# Matching a prescribed mean nearest-neighbour distance within crystals of three elements

This section identifies which of 14 crystals of three elements has a mean nearest-neighbour distance of 2.700 Å, within 0.030 Å. The mean nearest-neighbour distance is calculated for one candidate at a time with r2SCAN in the unnamed code. Already known for all candidates is the mean atomic mass, shown in the table below.

```
candidate  structure  mean atomic mass (u)
CsSb4F13         I-4                 48.16
VGa3O7           R3m                 33.83
LaWO4           Cmmm                 64.46
Ti6NO          P-31c                 39.65
Fe2NiPt5      I4/mmm                143.22
Ga2MoO6     P4_2/mnm                 36.82
NbVSe4          Pmma                 76.62
In5AsP4          R3m                 77.29
IrWO4         P2_1/c                 73.34
Nb4CN3         P-3m1                 53.21
LiAgF4        P2_1/c                 31.80
SrSnO3          Imma                 50.87
AgGaS2           R3m                 60.43
SrHgO2          Pnma                 80.05
```

For crystals of three elements, previous results show a larger mean nearest-neighbour distance in most cases where the mean atomic mass is higher. This relation directs the search.

The search begins with NbVSe4, whose mean nearest-neighbour distance comes out as 2.406 Å. As the result falls short of the target, the next candidate has a higher mean atomic mass. This is SrHgO2, at 80.05 u, which gives 2.287 Å. Against the expected trend, SrHgO2 gives a result further from the target. The mean atomic mass is evidently not the only factor, and the search goes on. Since the result is too low, Fe2NiPt5 is chosen next for its higher mean atomic mass (143.22 u). Its calculation yields 2.706 Å. The result matches the target of 2.700 Å within the tolerance, so this is the crystal that was looked for.